This brief looks for the shear strain between [001] and [110] at which ZnTe (zinc blende) has a band gap of 1.16 eV, to within 0.01 eV. The calculations use PBEsol and are run with the unnamed plane-wave code. For reference, the available settings are 0, +2.25, +4.5 and +6.75 %, and no others.

We begin at 0 %, which gives 1.24 eV. A value above the target at the outermost setting leaves settings on one side only. The next, +4.5 %, yields 1.08 eV.

A linear estimate from the last two runs puts the target near +2.3 %. The closest setting that can be used is +2.25 %, and it gives 1.16 eV. That is close enough to the target of 1.16 eV, and the search stops here.